The question was at which biaxial strain in the (001) plane the density of IrMoO5 (Amm2) reaches 6.522 g/cm³, within 0.010 g/cm³. We answered it with PBE calculations in CP2K 2026.2. Runs were only possible at -0.8, 0, +0.8 and +1.6 %.

Starting at -0.8 %, we obtained 6.683 g/cm³. Because stretching a crystal usually lowers its density and the last result was too high, the next setting followed directly: +0.8 %. Its run gave 6.516 g/cm³. With that, the target was met and the search was closed. Interpolated between the runs, exactly 6.522 g/cm³ would be reached at about +0.743 %.